At which biaxial strain in the (0001) plane does the maximum atomic spin moment of MnCoGe (P6_3/mmc) reach 2.573 μB, within 0.009 μB? We answer this with PBEsol calculations in VASP 6.6.1. We can only run the calculations at -2, -1, 0, +1 and +2 %.

At +2 %, the first result is 2.591 μB. The value from the first run, made at the extreme setting, is too high. With only one direction left, we take +1 % next. The result is 2.545 μB. The search stops here. The results for +1 % and +2 %, adjacent settings, enclose the target of 2.573 μB, but neither is close enough. We record +2 %, with 2.591 μB, as the closest, and estimate by linear interpolation that the target would be reached at about +1.6 %.